SiC (zinc blende): mean nearest-neighbour distance against biaxial strain in the (001) plane

Runs in LAMMPS 22 Jul 2025 with Tersoff are used to find the biaxial strain in the (001) plane at which the mean nearest-neighbour distance of SiC (zinc blende) comes to 1.912 Å, to within 0.001 Å. Calculations are limited to 0, +1, +2 and +3 %.

First run at 0 %: the result is 1.888 Å.

The value so far is too low. Since stretching a crystal usually moves its atoms apart, the next setting is +1 %, on the side this points to. It gives 1.896 Å.

A straight line through the last two runs reaches the target at about +3.0 %. The nearest available setting, +3 %, gives 1.912 Å.

That meets the target of 1.912 Å within the tolerance, so no further runs are needed.